Which of 13 crystals that contain tellurium has a maximum zone-centre phonon frequency without LO shift of 248.98 cm⁻¹, within 9.00 cm⁻¹? The maximum zone-centre phonon frequency without LO shift is calculated with PET-OMat-S in UPET 0.3.1, one candidate at a time.

Values of the mean nearest-neighbour distance from earlier calculations are collected below for all candidates.

```
candidate,structure,mean nearest-neighbour distance (Å)
ZnPb2Te2Se,P-3m1,3.02
NaLiAu2Te2,P-3m1,2.91
MgZn2Pb3Te6,P3m1,2.88
KCuTe,P4/nmm,2.97
CsVAs2Te7,C2,2.77
Sc2Ge2Te4S,Cm,2.75
Mg3Cd3TeS5,P3m1,2.53
NiGeTeS,R3m,2.54
Cd4TeSeS2,P3m1,2.63
Sn4Te2SeS,P4/mmm,3.10
BeCd2Te2Se,I-4m2,2.60
Cd6TeS5,P3m1,2.59
Zn2Cd2TeSe3,Fmm2,2.57
```

The choice is guided by earlier results for crystals that contain tellurium: those with a larger mean nearest-neighbour distance mostly have a lower maximum zone-centre phonon frequency without LO shift.

First, Mg3Cd3TeS5 is calculated, giving 367.62 cm⁻¹.

Too high. Next comes CsVAs2Te7, whose mean nearest-neighbour distance is larger at 2.77 Å, and it gives 249.59 cm⁻¹.

This is within the tolerance of the target, so this crystal is the one sought.